Of 12 crystals that contain ruthenium, which reaches a Debye temperature of 334.8 K (tolerance 10.0 K)? Each candidate is calculated in turn with r2SCAN in the unnamed code.

Known mean nearest-neighbour distance per candidate, taken from previous calculations:

| candidate | structure | mean nearest-neighbour distance (Å) |
|---|---|---|
| NiCuRu | P3m1 | 2.5068 |
| RhRu3 | P-6m2 | 2.6313 |
| PdRuGe | half-Heusler | 2.4898 |
| TaNbRuW | F-43m | 2.7561 |
| RuWGe2 | Heusler | 2.6553 |
| AlRuO3 | cubic perovskite | 1.9855 |
| NbIrRu2 | P4/mmm | 2.7437 |
| FeRuS4 | P2/m | 2.2481 |
| LaRu3B2 | P6/mmm | 2.3446 |
| Al2NiRu | P4/mmm | 2.5391 |
| AlRu2Ge | P4/mmm | 2.5832 |
| RuSn2 | I4/mcm | 2.7897 |

Earlier results for crystals that contain ruthenium show that a larger mean nearest-neighbour distance mostly goes with a lower Debye temperature. This guides the choice of the next candidate.

1. The first candidate, LaRu3B2, gives 458.1 K.
2. Since the value is above the target, Al2NiRu follows, with its larger mean nearest-neighbour distance of 2.5391 Å. It gives 572.1 K.
3. Al2NiRu does not follow the rule of thumb: its result is further from the target. Other factors besides the mean nearest-neighbour distance play a part. A larger mean nearest-neighbour distance should lower the result. Candidate RuSn2 (2.7897 Å) gives 329.4 K.

The target was 334.8 K, and this crystal meets it. Search stopped after three runs.